For TiHgB2O6 (R-3), the biaxial strain in the (0001) plane is varied until the mean nearest-neighbour distance is within 0.0007 Å of 1.5497 Å. The runs use PBE in CP2K. No runs can be made at settings other than -1.5, -0.75, 0, +0.75 and +1.5 %.

The first run, at 0 %, gives 1.5530 Å.

So far the result is too high. It is known that stretching a crystal usually moves its atoms apart. This points to −0.75 % as the next setting, and it gives 1.5497 Å.

This meets the target within the tolerance. The search ends after two runs.